In this exercise we look for the pressure at which CuAg5As2S8 (C2) has a lattice parameter a of 8.1585 Å, within 0.0030 Å. The calculations are done with SevenNet-0 in SevenNet. Runs are available only at 0, 0.5, 1, 1.5 and 2 GPa, and no intermediate settings may be used.

The first run, at 1 GPa, gives 8.1442 Å.

So far the value is too low. Since pressure usually shortens the lattice parameters, the next setting should lie on the side that corrects this, and we therefore try 0.5 GPa, which gives 8.1596 Å. The result lies within the tolerance, and the search for 8.1585 Å is complete after two runs.